# Finding the share of Sn replaced by Ge that gives ZnCdSn2O6 (R3) a target lattice parameter a

For ZnCdSn2O6 (R3), we search for the share of Sn replaced by Ge that gives a lattice parameter a of 5.43 Å within 0.02 Å, using PBEsol in VASP. The data set contains runs at 0, 25, 50, 75 and 100 % only.

The search begins at 50 %, which gives 5.26 Å. The value lies below the target. A single run cannot tell the direction, so we try 75 % next and obtain 5.16 Å.

The last two runs, joined by a straight line, point to about 7 %. The closest available setting, 0 %, gives 5.42 Å. That matches the target of 5.43 Å within the tolerance, and the search ends after three runs.